The question is at which thickness of a hydrogen-capped film with (001) faces the electron affinity of Si (diamond) reaches 3.38 eV, within 0.02 eV. It is answered by HSE06@PBE calculations in GPAW 26.7.0. Prior to these calculations, the structures were relaxed with PBEsol. The runs are restricted to 5.4, 6.8, 8.2 and 9.5 Å.

The search is started at 6.8 Å, where 3.32 eV results. Too low a value is found, but one run does not show the direction. A second run at 5.4 Å gives 3.08 eV. The last step went the wrong way, so 8.2 Å, on the other side, is tried next. It gives 3.38 eV. This result is accepted, as it falls within the tolerance of the target. The search required three runs.